**Finding the pressure that gives HfO2 (P4_2/nmc) a target lattice parameter a**

For HfO2 (P4_2/nmc), find the pressure that gives a lattice parameter a of 3.516 Å, to within 0.002 Å. You compute each setting with LDA in VASP. Only the settings 0, 3, 6, 9 and 12 GPa are available for runs.

Run one uses 0 GPa and returns 3.527 Å. So far the result is too high. We know that pressure usually shortens the lattice parameters. This tells us which side to search, and the next run uses 6 GPa, which gives 3.503 Å. A linear estimate from the last two runs points to about 2.8 GPa. You take the closest setting, 3 GPa, and get 3.515 Å. That meets the target within the tolerance. The search ends here, after three runs.